### Crystals that contain copper with a prescribed formation energy

The target is a formation energy of -0.2835 eV/atom, within 0.0400 eV/atom, among 11 crystals that contain copper. Each candidate is calculated in turn with PBEsol, using the unnamed plane-wave code. The table lists the mean nearest-neighbour distance for each candidate, known from earlier calculations.

| candidate | structure | mean nearest-neighbour distance (Å) |
|---|---|---|
| AlGaCu2S4 | I-42m | 2.268 |
| NiCu3 | P-6m2 | 2.490 |
| Ba2Cu3As2O2 | I4/mmm | 2.338 |
| ZnCu2PbSe2S2 | Fmm2 | 2.351 |
| CuAuPd2Sn | P3m1 | 2.597 |
| Cu4AgSn | C2 | 2.601 |
| LiHf4CuS8 | F-43m | 2.356 |
| Ni3Cu3Sn2 | Pm | 2.559 |
| CoCu4Ag2Rh | P4/nmm | 2.580 |
| Ni2CuSn3 | R-3c | 2.530 |
| Cu5Sn | R32 | 2.592 |

Earlier results for crystals that contain copper show that those with a larger mean nearest-neighbour distance mostly have a higher formation energy. This guides the choice among the candidates.

1. The first candidate is Cu4AgSn, with a formation energy of 0.0424 eV/atom.
2. Since the result exceeds the target, NiCu3 follows, its mean nearest-neighbour distance being smaller at 2.490 Å. The result is 0.0138 eV/atom.
3. Too high a value calls for a smaller mean nearest-neighbour distance. The candidate LiHf4CuS8, with 2.356 Å, is calculated next and gives -1.4823 eV/atom.

After three runs, the search ends without a match. The guiding rule and the values obtained place the mean nearest-neighbour distance of the wanted crystal between 2.356 Å and 2.490 Å, yet no candidate left untried has a value in this interval. Closest was NiCu3, with 0.0138 eV/atom.